**Setting the maximum zone-centre phonon frequency without LO shift of MgAl2O4 (spinel): a search over biaxial strain in the (001) plane**

The question is which biaxial strain in the (001) plane brings the maximum zone-centre phonon frequency without LO shift of MgAl2O4 (spinel) to 757.76 cm⁻¹, within 2.00 cm⁻¹. Calculations with PBEsol in VASP 6.6.1 answer it. The available settings are limited to -4.5, -3, -1.5 and 0 %.

The first run, at 0 %, gives 745.79 cm⁻¹. The first run used the setting at one end of the range, and its value came out too low. That leaves only the settings on one side, so -1.5 % is tried next. It gives 757.08 cm⁻¹. This is within tolerance. The search ends.